We search 11 crystals that contain tellurium for a crystal whose band gap is 1.06 eV to within 0.04 eV. Each candidate is calculated separately with PBE, using GPAW with local orbitals. The mean atomic mass of each candidate is already known and is listed below.

```
candidate,structure,mean atomic mass (u)
Zn4TeSeS2,Pm,66.5
Hg5Te3Se2,Cm,154.4
GaInAg2Te4,I-42m,113.8
ZnCd3Te4,P-43m,114.1
Mg2Zn2TeSeS2,Pm,56.3
GaAuGeTe3Se,P1,114.4
Ge2Bi2Te4S,Cm,122.9
MgZnCd2Te3Se,Pmm2,97.0
GeSnTeS,R3m,87.8
Cd4Te3Se,P3m1,113.9
SnTeO4,Cmmm,51.7
```

For crystals that contain tellurium, earlier results suggest that the band gap is mostly smaller where the mean atomic mass is higher. We use this as a guide.

The first candidate is ZnCd3Te4, and its band gap comes out as 0.73 eV.

The result is too low. Going to a lower mean atomic mass leads us to GeSnTeS (mean atomic mass 87.8 u), with a result of 0.46 eV.

GeSnTeS does not follow the rule of thumb, since its result lies further from the target. So the mean atomic mass is not all that counts, and the search continues. Since the result is below the target, the next candidate should have a lower mean atomic mass. We choose Mg2Zn2TeSeS2 (56.3 u), which gives 1.03 eV.

The result is within the tolerance, so this is the crystal we were looking for.